### A search of crystals that contain gallium for a chosen band gap

The aim is to identify, among 9 crystals that contain gallium, a crystal with a band gap of 5.1 eV within 0.1 eV, calculating the band gap of one candidate after another with HSE06@PBE in GPAW. The geometries are taken from an earlier relaxation carried out with PBEsol.

What is known beforehand is the mean atomic mass of each candidate, as given below.

| candidate | structure | mean atomic mass (u) |
|---|---|---|
| YAl2GaO6 | Cm | 30.86 |
| AlGa5As6 | Pm | 68.76 |
| Cs3GaO3 | C2/m | 73.78 |
| Al2Ga2P3Cl3 | C2 | 39.27 |
| Al6GaInAs2P6 | Cm | 42.63 |
| Al2GaAs2P | P1 | 50.75 |
| Al6GaInAs8 | Imm2 | 59.11 |
| GaInO3 | R32 | 46.51 |
| Al4Ga4Sb7As | R3m | 82.13 |

Earlier results for crystals that contain gallium show that those with a higher mean atomic mass mostly have a smaller band gap, and this guides the choice of candidates.

The search opens with GaInO3, for which the result is 3.2 eV. That is too low, so a crystal with a lower mean atomic mass is chosen next: Al2Ga2P3Cl3, whose mean atomic mass is 39.27 u. It gives 1.9 eV. With Al2Ga2P3Cl3 the value went the wrong way, despite what the mean atomic mass suggested, so more than the mean atomic mass is at work here. Further candidates follow. As the result is too low, the search moves to a lower mean atomic mass and takes YAl2GaO6 (30.86 u), which comes out at 5.0 eV. This meets the target of 5.1 eV within the tolerance, so this crystal is the match, after three runs.